I want to find, among 12 crystals of space group P2/m, one with a density of 5.23 g/cm³, within 0.30 g/cm³. I compute the candidates one after another with PBE in VASP. For every candidate I already have the mean atomic mass:

| candidate | mean atomic mass (u) |
|---|---|
| AlCu2Pt | 87.29 |
| Al7Pt4Ir | 96.78 |
| Sc5Al3N8 | 26.11 |
| CsK3Hg4Sb4 | 128.30 |
| LiMn2AgO4 | 36.09 |
| Ca5CdO6 | 34.07 |
| NiAu3Sn4 | 140.56 |
| TaW | 182.39 |
| Ge6Se5S | 71.89 |
| Al3In3Ni2 | 67.85 |
| MnCu5 | 62.11 |
| InCu7O4 | 51.97 |

In earlier results for crystals of space group P2/m, the ones with a higher mean atomic mass have mostly shown a higher density. This guides which candidate I try next.

For the first candidate, CsK3Hg4Sb4, the result is 5.61 g/cm³.

The last value is too high. I continue with Al7Pt4Ir, whose mean atomic mass of 96.78 u is lower, and get 9.24 g/cm³.

The result for Al7Pt4Ir moved away from the target, against the rule of thumb. The mean atomic mass is clearly not all that counts. I continue the search. Since the result exceeds the target, I choose InCu7O4, with a lower mean atomic mass of 51.97 u. It yields 5.86 g/cm³.

I estimate with a straight line through the last two results that the target lies at a mean atomic mass of about 43.62 u. The nearest remaining candidate, LiMn2AgO4 (36.09 u), gives 5.37 g/cm³.

That matches the target of 5.23 g/cm³ within the tolerance, and I stop after four runs.